**Which of the films that contain magnesium has the ionisation energy we need**

Here is the search for an ionisation energy of 5.90 eV, within 0.09 eV, among 11 films that contain magnesium. The ionisation energy was calculated for one candidate at a time, with PBE in CP2K. The crystal structures themselves come from an earlier relaxation with LDA.

Here are the band gaps of the candidates, as known from previous calculations:

```
candidate       crystal structure                     film  band gap (eV)
Mg4SiGe(101)               P4/mmm                    7.2 Å           0.64
MgSnO3(0001)                  R-3                   18.6 Å           3.13
MgSnTeS(11-20)                R3m                   18.3 Å           0.47
MgZn2O3(11-20)               P3m1                    6.4 Å           1.88
MgTi2O5(001)                 Cmcm                    4.9 Å           2.78
MgGeO3(11-20)                 R-3                    7.4 Å           2.77
MgZnO2(010)                    Cm                    6.5 Å           2.17
MgSiO3(10-11)                 R-3                    3.9 Å           2.93
MgSnSeS(11-20)                R3m                    5.9 Å           1.71
MgCd3O4(110)                    –  14 Å, Mg at the surface           0.47
Mg2SeS(11-20)                 R3m                   18.2 Å           2.84
```

Among films that contain magnesium, a larger band gap usually goes with a higher ionisation energy, at least in earlier results. That steered which candidates I picked.

1. I started with MgSiO3(10-11), which came out at 5.18 eV.
2. That is too low, so the next candidate had a larger band gap: MgSnO3(0001), at 3.13 eV. It gave 5.96 eV.

This crystal fits the target, so no further candidates needed checking.